### A crystal with a target formation energy among crystals of space group Pmc2_1

Among 9 crystals of space group Pmc2_1, a crystal with a formation energy of -2.21 eV/atom is sought, with a tolerance of 0.08 eV/atom. Each candidate is calculated in turn, using r2SCAN in VASP.

Earlier calculations give the mean nearest-neighbour distance of every candidate. These values are collected in the table below.

\begin{tabular}{lr}
\hline
candidate & mean nearest-neighbour distance (Å) \\
\hline
TiTaSi2 & 2.481 \\
ZrPt2Si3 & 2.448 \\
MgAlNO & 1.880 \\
TiSiO4 & 1.679 \\
ZnAlNO & 1.864 \\
MgZnSe2 & 2.485 \\
GaAlP2 & 2.362 \\
HfWO5 & 1.847 \\
YTaSiGe & 2.620 \\
\hline
\end{tabular}

Earlier results for crystals of space group Pmc2_1 point to a relation between mean nearest-neighbour distance and formation energy. A larger mean nearest-neighbour distance mostly comes with a higher formation energy. The search is guided by this relation.

The first calculation is for TiTaSi2. It yields a formation energy of -0.63 eV/atom.

Since the result is too high, MgAlNO is chosen next for its smaller mean nearest-neighbour distance of 1.880 Å. It yields -2.23 eV/atom.

This crystal is therefore the one that was sought.